The task is to identify which of 14 crystals of two elements reaches a Drude plasma energy of 6.966 eV within 0.200 eV. Calculations with PBE in GPAW treat one candidate at a time. The table below lists the Fermi velocity of every candidate, taken from earlier calculations.

| candidate | structure | mean Fermi velocity (×10⁵ m/s) |
|---|---|---|
| LuGa3 | Cu3Au type | 8.049 |
| AuPd3 | Cu3Au type | 2.868 |
| AuSn3 | Cu3Au type | 8.710 |
| LaGa2 | P6/mmm | 4.774 |
| BaCd | CsCl type | 5.957 |
| TaMo | P4/nmm | 7.012 |
| Pt2Si | I4/mmm | 10.416 |
| NiCu | WC type | 3.271 |
| Au3Pd | Cu3Au type | 8.035 |
| TaNi2 | I4/mmm | 4.100 |
| TaAs2 | I4/mmm | 8.673 |
| W2Mo | I4/mmm | 6.957 |
| TiPt3 | Cu3Au type | 2.597 |
| MoB2 | P6/mmm | 6.344 |

Within crystals of two elements, earlier results link a higher Fermi velocity to a higher Drude plasma energy in most cases. The candidates are chosen accordingly.

First, TiPt3 is calculated, giving a Drude plasma energy of 2.337 eV.

Too low a value calls for a higher Fermi velocity, so AuSn3 (8.710 ×10⁵ m/s) follows. It gives 7.776 eV.

A linear estimate from the last two results puts the target near a Fermi velocity of 7.800 ×10⁵ m/s. The nearest remaining candidate is Au3Pd (8.035 ×10⁵ m/s), which yields 6.883 eV.

With this result the search for a crystal matching 6.966 eV is complete.